For AlN (zinc blende), we look for the biaxial strain in the (001) plane giving a minimum direct gap of 4.109 eV, accepting results within 0.010 eV. The calculations use PBEsol in VASP. Only the settings -1.6, -0.8, 0, +0.8 and +1.6 % are available for runs in this workflow.

The search begins with a run at -1.6 %. The result is 4.156 eV.

The first run used a setting at the end of the available range, and its result was too high. Only settings on one side therefore remain, and the next to try is -0.8 %, which gives 4.115 eV.

The value of 4.115 eV at -0.8 % is within tolerance, so the search is complete after two runs.